## Which of the crystals of space group P3m1 that contain ruthenium has the desired density of states near the Fermi level

Among 11 crystals of space group P3m1 that contain ruthenium, the task is to identify a crystal whose density of states near the Fermi level equals 1.415 states/eV per atom within 0.040 states/eV per atom. Each candidate in turn is calculated with PBE in VASP 6.6.1.

The following table collects the mean nearest-neighbour distance of every candidate, taken from earlier calculations.

| candidate | mean nearest-neighbour distance (Å) |
|---|---|
| Co3Ag2Ru | 2.54 |
| Pt2RuMo3Si3 | 2.51 |
| AgRh2Ru | 2.67 |
| NiCuRu | 2.54 |
| CoNiRu2 | 2.53 |
| Pd2RuMo3Si3 | 2.51 |
| NiIrRu | 2.61 |
| Ta2CrRuN4 | 1.94 |
| AgPt2Ru | 2.73 |
| Co3Ni2Ru | 2.49 |
| Ni2RuMo3Si3 | 2.40 |

The choice was guided by a trend seen in earlier results for crystals of space group P3m1 that contain ruthenium, namely that a larger mean nearest-neighbour distance mostly comes with a higher density of states near the Fermi level. The search begins with NiCuRu, for which the calculation gives 1.214 states/eV per atom. Since the result lies below the target, the next candidate should have a larger mean nearest-neighbour distance. This is NiIrRu, with 2.61 Å, and its calculation gives 1.399 states/eV per atom. The result agrees with the target of 1.415 states/eV per atom within the tolerance, and the search among the crystals ends here.